HfTi2TaSi4 (Pmmm): reaching a target lattice parameter c by varying the pressure

For HfTi2TaSi4 (Pmmm), we look for the pressure that brings the lattice parameter c to 7.5165 Å, allowing a tolerance of 0.0030 Å. Each run is a PBEsol calculation in VASP. The settings open to us are limited to 0, 3, 6 and 12 GPa, so only these can be considered.

The first run, at 0 GPa, gives 7.5773 Å. The result is too high. Physics helps with the next choice here: pressure usually shortens the lattice parameters. Following this, we move to 3 GPa, which gives 7.5579 Å. By a linear estimate through the last two runs, the target lies near 9.4 GPa. The run at 12 GPa, the nearest available setting, gives 7.5175 Å. This is within the tolerance, so the search ends here.